For CaCrO4 (I4_1/amd), the biaxial strain in the (001) plane is varied until the effective electron mass reaches 1.531 mₑ within 0.005 mₑ. Each run is a revPBE calculation in SIESTA. Results are available for -1.5, -0.75, 0, +0.75 and +1.5 %, and nowhere in between.

The first run, at 0 %, gives 1.486 mₑ.
At this point the value is too low. To find out which way to go, a run at -1.5 % is added, and it gives 1.450 mₑ.
By a linear estimate from the last two runs, the target lies at about +1.87 %. Running at +1.5 %, the nearest available setting, gives 1.559 mₑ.
A linear estimate from the previous two runs gives about +0.73 %. Next comes +0.75 %, the nearest available setting, with 1.529 mₑ.
With the target of 1.531 mₑ met within the tolerance, the search ends.